I wanted to find which of 15 crystals of space group Cm has a mean nearest-neighbour distance of 2.901 Å, within 0.010 Å, calculating the mean nearest-neighbour distance for one candidate at a time with r2SCAN+rVV10 in VASP 6.6.1.

Below, each candidate is shown with its mean atomic mass, known in advance.

| candidate | mean atomic mass (u) |
|---|---|
| TiSn2Se3S3 | 69 |
| AlB2AsN2 | 25 |
| Nb2Sn2Se3S5 | 68 |
| MoTeSe | 101 |
| ZrSn2Se3S3 | 74 |
| Al3AsSeS2 | 43 |
| Sb3AsSeS2 | 83 |
| NbWMoS6 | 63 |
| Ga3BiTe2Se4 | 99 |
| Zn4Te3S | 85 |
| BiSb3Te2Se4 | 115 |
| HfSn2Se3S3 | 83 |
| Mg2CdGeS4 | 45 |
| In2SeS | 85 |
| VMo3Te4Se4 | 97 |

To choose among the candidates, I rely on earlier results for crystals of space group Cm, which show that those with a higher mean atomic mass mostly have a larger mean nearest-neighbour distance.

I started with Zn4Te3S and obtained 2.486 Å. Since the value falls short of the target, I took BiSb3Te2Se4, whose mean atomic mass is higher at 115 u. The result was 2.898 Å. This crystal is the one I was looking for.